Picking one of the crystals of three elements by its refractive index

Which of 13 crystals of three elements has a refractive index of 1.528, within 0.080? To find out, we calculate the refractive index for one candidate after another with r2SCAN+D3(BJ)-ATM in the unnamed code. Below is the band gap of every candidate as obtained in earlier calculations.

<table>
<tr><th>candidate</th><th>structure</th><th>band gap (eV)</th></tr>
<tr><td>Al2AsP</td><td>Pmn2_1</td><td>1.717</td></tr>
<tr><td>B2AsP</td><td>P-4m2</td><td>1.283</td></tr>
<tr><td>Zn3CdS4</td><td>P-43m</td><td>2.341</td></tr>
<tr><td>BaZrO3</td><td>cubic perovskite</td><td>3.748</td></tr>
<tr><td>CsMgF3</td><td>cubic perovskite</td><td>8.059</td></tr>
<tr><td>ZnSnO3</td><td>R-3</td><td>2.235</td></tr>
<tr><td>Hf3Ge3N8</td><td>Imm2</td><td>1.260</td></tr>
<tr><td>YCuO2</td><td>R-3m</td><td>2.920</td></tr>
<tr><td>Ga2SbP</td><td>I-42d</td><td>1.268</td></tr>
<tr><td>MoTeSe</td><td>R3m</td><td>0.862</td></tr>
<tr><td>Li2ClF</td><td>P4/mmm</td><td>7.298</td></tr>
<tr><td>HfTiO4</td><td>I-4m2</td><td>2.632</td></tr>
<tr><td>ZnGeO3</td><td>R3c</td><td>2.519</td></tr>
</table>

Among crystals of three elements, a larger band gap has mostly gone together with a lower refractive index in earlier results. We use this to choose the next candidate. The first candidate is Al2AsP, and its refractive index comes out as 2.783. The target lies below this value. The next crystal should have a larger band gap, and Li2ClF, at 7.298 eV, is chosen. Its result is 1.567. This crystal meets the tolerance, and the search closes after two runs.